Exercise: search 14 crystals of three elements for a minimum direct gap of 2.400 eV. The tolerance is 0.100 eV. We calculate one candidate at a time with HSE06 in the unnamed plane-wave code. Before starting, we collect the mean nearest-neighbour distance of each candidate. These results come from earlier calculations and appear in the table below.

<table>
<tr><th>candidate</th><th>structure</th><th>mean nearest-neighbour distance (Å)</th></tr>
<tr><td>Ag3AsS4</td><td>Pmn2_1</td><td>2.3213</td></tr>
<tr><td>Ca2SiO4</td><td>I4/mmm</td><td>1.9405</td></tr>
<tr><td>BeGeN2</td><td>I-42d</td><td>1.7901</td></tr>
<tr><td>SrMg2As2</td><td>P-3m1</td><td>2.7818</td></tr>
<tr><td>Sr3MgO4</td><td>Pm-3m</td><td>2.4981</td></tr>
<tr><td>CuScO2</td><td>R-3m</td><td>1.9033</td></tr>
<tr><td>Pb7Se2S5</td><td>C2/m</td><td>2.9947</td></tr>
<tr><td>HgCdTe2</td><td>P3m1</td><td>2.8409</td></tr>
<tr><td>AlWO4</td><td>C2/m</td><td>1.8973</td></tr>
<tr><td>Sc2AlN3</td><td>C2/c</td><td>2.1246</td></tr>
<tr><td>SrMgO2</td><td>P4/mmm</td><td>2.3919</td></tr>
<tr><td>CdGeO3</td><td>R-3</td><td>1.9457</td></tr>
<tr><td>Ba4P2O</td><td>Cmce</td><td>2.8748</td></tr>
<tr><td>CaCu2Te2</td><td>P-3m1</td><td>2.7639</td></tr>
</table>

Earlier results for crystals of three elements show a trend. Those with a larger mean nearest-neighbour distance mostly have a smaller minimum direct gap. We use this to guide the choice.

A first calculation for Sr3MgO4 yields a minimum direct gap of 3.544 eV.

Too high. Next comes SrMg2As2, with a larger mean nearest-neighbour distance of 2.7818 Å. It yields 2.317 eV.

The result agrees with the target 2.400 eV within the tolerance. The search ends with this crystal after two runs.